## Search over share of Y replaced by Sc for a target shear modulus in Y4ZrHfO10 (Amm2)

At which share of Y replaced by Sc does the shear modulus of Y4ZrHfO10 (Amm2) come to 48.5 GPa, to within 0.5 GPa? Calculations with SevenNet-0 in SevenNet are used to answer this. Calculations are available only at the following settings: 25, 50, 75 and 100 %.

The first run, at 100 %, gives 58.2 GPa. At the extreme setting used first, the value was too high. This leaves only the settings on one side to be tried. The run at 50 % gives 51.4 GPa. The straight line defined by the last two runs meets the target at approximately 29 %. The next run is therefore made at 25 %, the nearest available setting, giving 48.4 GPa. This value meets the target of 48.5 GPa within the tolerance, which concludes the search.